Calculations with VASP at the r2SCAN level are used to find the biaxial strain in the (001) plane at which Na2Mg2CS (P4mm) has a band gap of 1.078 eV ± 0.010 eV. Structure relaxation was carried out with PBEsol prior to the calculations reported here. No runs are provided outside the set -1.5, -0.75, 0, +0.75 and +1.5 %.

The search starts at 0 %, which gives 1.130 eV. Since the result exceeds the target and one run cannot show the trend, -1.5 % is tried next. Result: 1.232 eV. A linear estimate based on the last two runs gives +0.76 %. The closest available setting is +0.75 %. It yields 1.072 eV. This value meets the target within the tolerance, and the search is finished after three runs.